# Biaxial strain in the (111) plane as a control on the static permittivity of CaO (rock salt)

For CaO (rock salt), the question is which biaxial strain in the (111) plane yields a static permittivity of 13.7 within 0.1. Calculations with r2SCAN+D3(BJ)-ATM, carried out in the unnamed plane-wave code, provide the answer. Calculations are available only at the following settings: -1.6, -0.8, 0, +0.8 and +1.6 %.

We begin at −0.8 %, where the calculation yields 13.3. The value lies below the target. Since one run alone cannot show the direction, we try +0.8 % next and obtain 14.1. From a linear estimate based on the last two runs, the target should lie near 0.00 %. A run at the nearest available setting, 0 %, gives 13.7. With the result now inside the tolerance, the search ends. It required three runs in all.